## Target volume per atom for CoPd (P4/mmm): search over biaxial strain in the (001) plane

This search targets a volume per atom of 12.63 Å³, within 0.02 Å³, for CoPd (P4/mmm), varying the biaxial strain in the (001) plane. All runs use PBEsol in GPAW. Calculations are available only at the following settings: -1, 0, +1 and +2 %.

Starting at 0 %, the calculation returns 12.74 Å³.

It is known that stretching a crystal usually gives it more volume. As the value was too high, the search moved to -1 %, and the result was 12.63 Å³. This meets the target within the tolerance. In total, two runs were needed.